## Which pressure brings the band gap of CdZnS2 (P-4m2) to a set value?

You vary the pressure for CdZnS2 (P-4m2) until its band gap comes to 1.53 eV within 0.01 eV. The calculations run in CP2K with PBE+D3. You can run the calculation only at 0, 1.5, 3 and 4.5 GPa.

The search begins at 0 GPa, which gives 1.40 eV. Since the first run sits at an end of the available range and falls short of the target, the search continues on the one side that is left. The next run uses 1.5 GPa and gives 1.46 eV.

A straight line through the two latest points meets the target at roughly 3.2 GPa. At 3 GPa, the nearest setting, the result is 1.52 eV. That meets the target within the tolerance. The search ends here, after three runs.

Here are all the runs so far, listed in the order in which they were done.

```
pressure (GPa)	band gap (eV)
0	1.40
1.5	1.46
3	1.52
```